**Formation energy of crystals of space group I-42d: selection of a candidate**

Among 8 crystals of space group I-42d, one with a formation energy of -0.1641 eV/atom within 0.0300 eV/atom is sought. Each candidate is calculated separately using SevenNet-l3i5 in SevenNet.

The following table gives the volume per atom of every candidate. These values come from earlier calculations.

\begin{tabular}{lr}
\hline
candidate & volume per atom (Å³) \\
\hline
MgHfAs2 & 28.05 \\
GaCuSe2 & 22.59 \\
MgGeP2 & 22.58 \\
ZnBeS2 & 17.07 \\
SiSn3 & 25.31 \\
Mg2SiO4 & 11.61 \\
AlCuS2 & 18.72 \\
MnCdTe2 & 34.21 \\
\hline
\end{tabular}

The choice was guided by earlier results for crystals of space group I-42d, in which a larger volume per atom mostly comes with a higher formation energy. Starting with AlCuS2, the calculated formation energy is -0.8223 eV/atom. Because the result is too low, GaCuSe2 is calculated next, as its volume per atom of 22.59 Å³ is larger. It gives -0.4848 eV/atom. A straight line through the last two results puts the target at a volume per atom of about 26.27 Å³. Of the crystals left, SiSn3 comes nearest, at 25.31 Å³, and gives 0.1884 eV/atom. Based on the results and the rule used to guide the search, the crystal sought should have a volume per atom between 22.59 Å³ and 25.31 Å³. None of the remaining candidates falls within these limits, so the search was stopped. The nearest value came from GaCuSe2 (-0.4848 eV/atom).